# Screening crystals that contain tin by density

Which of 11 crystals that contain tin has a density of 7.2 g/cm³, within 0.2 g/cm³? We calculated the density one candidate at a time with PBEsol in GPAW.

The table gives the known mean atomic mass of every candidate.

```json
[
  {"candidate": "Cd2SnO4", "structure": "spinel", "mean atomic mass (u)": 58.2},
  {"candidate": "Si4Ge3Sn", "structure": "P3m1", "mean atomic mass (u)": 56.1},
  {"candidate": "MnAl2FeSn2", "structure": "P-4m2", "mean atomic mass (u)": 67.0},
  {"candidate": "Na2SnSe3", "structure": "P-1", "mean atomic mass (u)": 66.9},
  {"candidate": "Li2InSn", "structure": "Heusler", "mean atomic mass (u)": 61.9},
  {"candidate": "NiCu2Sn", "structure": "Pmmn", "mean atomic mass (u)": 76.1},
  {"candidate": "SnPb2TeS2", "structure": "Imm2", "mean atomic mass (u)": 120.8},
  {"candidate": "Li2HgSnSe3S", "structure": "Cm", "mean atomic mass (u)": 75.3},
  {"candidate": "ZnSnBiP", "structure": "I2_12_12_1", "mean atomic mass (u)": 106.0},
  {"candidate": "Sn6TeSe2S3", "structure": "C2/m", "mean atomic mass (u)": 91.2},
  {"candidate": "CoSn", "structure": "CsCl type", "mean atomic mass (u)": 88.8}
]
```

Earlier results for crystals that contain tin show that those with a higher mean atomic mass mostly have a higher density, which guides the choice among these candidates.

1. For ZnSnBiP, the first candidate, the density is 6.4 g/cm³.
2. This is too low, so we turned to a crystal with a higher mean atomic mass: SnPb2TeS2, whose mean atomic mass is 120.8 u, gives 7.3 g/cm³.

This lies within the tolerance around the target of 7.2 g/cm³, so this crystal is the one sought, found after two runs.